At which biaxial strain in the (001) plane does the volume per atom of Cu5PtSn6 (C2/m) come to 20.097 Å³? The tolerance is 0.030 Å³. To answer this, I ran MACE-MPA-0 calculations in MACE 0.3.16. We were limited to runs at 0, +1, +2 and +3 %.

I started at +1 %. This gives 19.864 Å³. So far the result is too low. Since stretching a crystal usually gives it more volume, the next setting should be +3 %. The run with +3 % gives 20.304 Å³. The last two runs define a straight line. This line reaches the target at roughly +2.1 %. The run at the nearest setting, +2 %, gives 20.079 Å³. This value is close enough to 20.097 Å³. No further runs are needed.